CsCdF3 (cubic perovskite): finding the biaxial strain in the (001) plane that gives a chosen in-plane stress

We seek the biaxial strain in the (001) plane at which the in-plane stress of CsCdF3 (cubic perovskite) comes to -2.96 GPa, within 0.30 GPa. Each run is a calculation with r2SCAN in VASP 6.6.1. The settings open to calculation are -2, -1, +1 and +2 %.

The first run, at -1 %, gives -1.39 GPa. At this stage the value is too high. Because more stretching needs more tensile stress, the search moves to -2 %. The result is -2.92 GPa. With this result the target is met within the tolerance. In total the search took two runs.